We used VASP 6.6.1 with PBE to work out which strain along [100] under uniaxial stress gave Mn3Ni3Sn2 (Pm) a density of 8.371 g/cm³, allowing 0.008 g/cm³ either way. Only the settings -2.4, -1.2, 0, +1.2 and +2.4 % are admissible for the calculations.

The first run, at 0 %, gave 8.454 g/cm³. Since stretching a crystal usually lowers its density, and our value was too high, we went to +1.2 % next. It came out at 8.415 g/cm³. The linear estimate from the last two runs put the target at about +2.6 %, so we went to +2.4 %, the nearest available setting. That gave 8.376 g/cm³. That landed within the tolerance, which ended the search.

The runs we described are gathered here in the order in which we carried them out.

```
strain (%)  density (g/cm³)
0                     8.454
1.2                   8.415
2.4                   8.376
```